Screening crystals that contain gallium for a target formation energy

Aim: among 9 crystals that contain gallium, find one with a formation energy of -0.97 eV/atom, within 0.04 eV/atom. Candidates are calculated one by one with PBEsol in VASP.

Volume per atom of each candidate, from earlier calculations:

| candidate | structure | volume per atom (Å³) |
|---|---|---|
| GaTlAsP | Pmm2 | 24.75 |
| Hf2GaPt | Pmmm | 17.49 |
| YAlGa2N4 | I-4 | 12.53 |
| Mg3GaC | Pm-3m | 16.73 |
| Ga5InAs5P | Cm | 23.11 |
| ScGaIn2N4 | Pm | 14.10 |
| Ga7InP8 | P3m1 | 20.70 |
| Ga4CdSb4S | R3m | 27.84 |
| LiGaF4 | P-43m | 12.57 |

The choice of candidate relies on earlier results for crystals that contain gallium, in which a larger volume per atom mostly came with a higher formation energy.

Run 1: ScGaIn2N4. Result -0.56 eV/atom. A smaller volume per atom should lower the result. Candidate YAlGa2N4 (12.53 Å³) gives -0.97 eV/atom. This crystal meets the target within tolerance, found after two runs. End of search.